## Share of Ti replaced by Ta needed for the target lattice parameter c of TiSi2 (Fddd)

At which share of Ti replaced by Ta does the lattice parameter c of TiSi2 (Fddd) come to 8.71 Å, within 0.01 Å? We answer this with MACE-MPA-0 calculations in MACE. The available settings are limited to 0, 25, 50, 75 and 100 %.

The first run, at 100 %, gives 8.82 Å.

Since the first run, at an extreme setting, came out too high, settings on only one side are left. Next: 50 %, giving 8.71 Å. The target, 8.71 Å, is met within tolerance. Search complete.